Using the unnamed code with PBEsol, we calculate the volume per atom of one candidate at a time until one of the 11 crystals of space group Imm2 comes within 0.500 Å³ of 27.026 Å³. Here are the candidates together with their known mean atomic mass.

| candidate | mean atomic mass (u) |
|---|---|
| Ga3As2N | 62 |
| HgSnPb2Te4 | 156 |
| Ga5AsP3N | 53 |
| TiWO4 | 49 |
| Mg2CdWTe6 | 111 |
| Si2Ge3Pb | 80 |
| Al5AsP3N | 32 |
| TbYAl8 | 46 |
| In5AsP3N | 76 |
| AlGa2As2P | 58 |
| AlInBSb3 | 86 |

The search is guided by a trend seen in earlier results for crystals of space group Imm2, where a higher mean atomic mass mostly goes with a larger volume per atom.

We start with AlGa2As2P. Its volume per atom is 21.857 Å³.

That is too low, so we turn to a crystal with a higher mean atomic mass: AlInBSb3, with 86 u. It gives 26.695 Å³.

This crystal meets the target of 27.026 Å³ within the tolerance, so it is the one we were looking for. The search took two runs.